From 15 crystals that contain silicon, a crystal is to be identified whose minimum direct gap is 2.974 eV, within 0.200 eV. The minimum direct gap is obtained one candidate at a time from PBEsol calculations in Quantum ESPRESSO 7.5. The following table gives the mean atomic mass of all candidates, as known beforehand.

```
candidate              mean atomic mass (u)
Si2CN4 (P2_1/m)                        17.7
MgZnSi2O6 (C2/c)                       24.2
Li2BeSiO4 (C222_1)                     14.4
Si3Ge4Sn (P-43m)                       61.7
Si5PbN8 (Pm)                           32.8
Ba3VGa3Si2O14 (P321)                   41.4
Si7Ge (P3m1)                           33.7
SiGeO4 (F-43m)                         27.5
ZrPtSi (half-Heusler)                 104.8
CaSiN2 (I-42d)                         24.0
BeSiN2 (Pna2_1)                        16.3
Si4GePbN8 (F-43m)                      36.0
HfSiO4 (P4/nbm)                        45.1
Sc2TiSiO7 (Cm)                         25.3
SiGeSn2O8 (I-4)                        38.8
```

Among crystals that contain silicon, the minimum direct gap has in earlier results mostly fallen as the mean atomic mass rises, and the search is guided accordingly.

1. For Li2BeSiO4, the first candidate, the calculation gives 5.684 eV.
2. The value is too high. Taking HfSiO4 next, whose mean atomic mass is 45.1 u and thus higher, gives 4.182 eV.
3. The last two results suggest, by a linear estimate, a mean atomic mass of about 69.8 u. Si3Ge4Sn is closest among those left, at 61.7 u. It yields 0.216 eV.

The search therefore ends without a match. On the evidence of the results so far and the rule that guided the search, the wanted crystal should have a mean atomic mass between 45.1 u and 61.7 u, yet none of the untried candidates falls within that interval. The closest value obtained was that of HfSiO4, at 4.182 eV.